### HfSnPb2O6 (P4/mmm): finding the pressure that gives the wanted density

I wanted the pressure at which HfSnPb2O6 (P4/mmm) has a density of 9.97 g/cm³, to within 0.03 g/cm³. To find it, I ran PBEsol in VASP 6.6.1. Runs are possible at 0, 2.5, 5 and 10 GPa and at no other settings.

Starting at 0 GPa, I get 9.84 g/cm³.

The result so far is too low. Since pressure raises the density, I moved to 2.5 GPa, which gives 9.97 g/cm³. That is within the tolerance, so the search ends here.